Which strain along [001] under uniaxial stress gives In2O3 (Ia-3) a mean nearest-neighbour distance of 2.1515 Å? We accept results within 0.0005 Å. The calculations use VASP 6.6.1 with PBEsol. The available settings are 0, +1.5, +3 and +4.5 %. Runs at any other setting are not possible.

The first setting is +1.5 %. It gives 2.1479 Å.

The last run gives a value that is too low. The next setting follows from the fact that stretching a crystal usually moves its atoms apart. It is +4.5 %, and it gives 2.1550 Å.

Fit a straight line to the last two points. It predicts the target at about +3.0 %. So we try +3 %, which gives 2.1512 Å.

The value matches 2.1515 Å within the tolerance, and no further run is needed.